To find which of 10 point defects in crystals that contain molybdenum has a change in volume per atom of 2.380 % within 0.200 %, I calculated the candidates one by one with r2SCAN+D3(BJ)-ATM in the unnamed plane-wave code.

The table below gives the distance to the site's neighbours of every candidate, taken from earlier calculations.

```
candidate,crystal structure,defect,mean distance to neighbours (Å)
VMo3S8,Imm2,"W-doped, cell of 24 atoms",2.3885
WMoN2,P3m1,"C-doped, cell of 32 atoms",2.1597
CaMoO4,I4_1/a,"W-doped, cell of 48 atoms",1.7872
Hf3MoN4,Pmn2_1,16.7% Nb,2.2327
MoS2,R3m,"I-doped, cell of 48 atoms",2.7856
KMo3Se3,P6_3/m,"Cl-doped, cell of 28 atoms",2.6634
W6MoN7,P-6m2,14.3% Cl,2.6874
Ba3MoO6,C2/m,"P-doped, cell of 30 atoms",2.5983
MoP2,Cmc2_1,"Ru-doped, cell of 36 atoms",2.4840
NbMoSe2S2,P-6m2,12.5% Bi,2.8670
```

In earlier results for point defects in crystals that contain molybdenum, the ones whose distance to the site's neighbours is larger mostly have a change in volume per atom that is larger. This trend, which I apply only within point defects in crystals that contain molybdenum, guided the choice. Starting with Ru-doped MoP2, I obtain -0.334 %. To raise the result, I turned to I-doped MoS2, which has a larger distance to the site's neighbours of 2.7856 Å. Its result is 2.509 %. The search therefore ends here, with this crystal as the one sought.